# Search of crystals that contain lithium for a set value of band gap

This section records a search among 14 crystals that contain lithium for one with a band gap of 2.51 eV, with a tolerance of 0.20 eV. Candidates are calculated one after another with PW91 using SIESTA 5.4.2. Previous calculations give the volume per atom for each of the candidates. These values are set out in the table that follows.

```
candidate,structure,volume per atom (Å³)
Li4SiGeO6,Cm,10.7
LiIO3,P6_3,13.4
LiCr4BiO8,I-4m2,11.6
LiPd2Sn,Heusler,16.2
LiHg,CsCl type,17.3
Li2In,Cmcm,18.9
Li3Ag,Fm-3m,16.5
LiBiTe2,R-3m,30.0
Li2Al3AgO6,C2/m,9.6
LiZrPt2,Heusler,16.6
NaLiTaNbO6,R3,12.4
Li3P,Fm-3m,13.5
Li12AgHg3,Pm-3m,16.6
Li4H3IO3,P2_1/m,13.9
```

The choice is guided by earlier results for crystals that contain lithium: within that group, those with a larger volume per atom mostly show a smaller band gap.

1. For LiPd2Sn, the first candidate, the band gap comes out at 0.00 eV.
2. The result is below the target, which points to a crystal with a smaller volume per atom. Li2Al3AgO6, whose volume per atom is 9.6 Å³, gives 2.41 eV.

This crystal matches the target within the tolerance and is the one sought.